The question here is at which strain along [0001] under uniaxial stress the density of CuSn (NiAs type) comes to 8.196 g/cm³, to within 0.008 g/cm³. Calculations with PBEsol in the unnamed code are used to find it. Keep in mind that runs are possible at -2, -1, 0, +1 and +2 % and at no other settings.

We begin at 0 %, which gives 8.276 g/cm³. We know that stretching a crystal usually lowers its density. With the current value too high, this points to +1 % as the next setting, and the run there gives 8.237 g/cm³. A straight line through the last two runs reaches the target at about +2.1 %. The nearest setting available is +2 %, which gives 8.201 g/cm³. This is within the tolerance, so the search ends here.